To find the pressure at which H5C9SClO (P-1) has a band gap of 1.32 eV (within 0.01 eV), I did a series of r2SCAN+D3(BJ) runs with the unnamed code. The set-up only allows runs at 0, 1, 2, 3 and 4 GPa, so I can't check any intermediate values.

At 0 GPa, the starting point, the result was 1.42 eV. The first run used a setting at one end of the range, and its result was too high. That leaves only the settings on one side, so I tried 1 GPa next, which gave 1.37 eV. Drawing a straight line through the last two results gives about 2.0 GPa for the target. The closest setting I could use was 2 GPa, and there the result was 1.32 eV. That falls within the tolerance, so no further runs were needed.

In case it's useful, here is the full set of runs, in the order they were done.

```
pressure (GPa),band gap (eV)
0,1.42
1,1.37
2,1.32
```